### Searching crystals that contain silicon for a given effective hole mass

Using r2SCAN calculations in VASP, one crystal at a time, we look among 11 crystals that contain silicon for an effective hole mass of 2.42 mₑ, within 0.07 mₑ. We start from structures that had already been relaxed with PBEsol. The table below lists, for each candidate, the minimum direct gap obtained in earlier calculations.

```
candidate  structure  minimum direct gap (eV)
SiO2            Fddd                     6.31
Si3GeC4           Cm                     3.16
HfSiO4      I4_1/amd                     6.43
ZrSi2GeO8       Cmm2                     3.12
ZrHfSi2S8      I-4m2                     2.19
Si3Ge7           R3m                     0.87
ZnSiO3          Ibam                     4.10
Si2GeSnO8         Pm                     3.03
Hf3SiO8         C2/m                     3.37
TiSi3C4         P3m1                     1.33
Si2GeSnO8       Cmm2                     3.18
```

The search is guided by a trend seen in earlier results for crystals that contain silicon. In these, the ones with a larger minimum direct gap mostly have a larger effective hole mass as well.

1. Beginning with Si3Ge7, we find 0.12 mₑ.
2. That falls short, so we pick a candidate with a larger minimum direct gap, namely HfSiO4 (6.43 eV), which yields 2.36 mₑ.

With this result the search ends, since the crystal matches the target of 2.42 mₑ.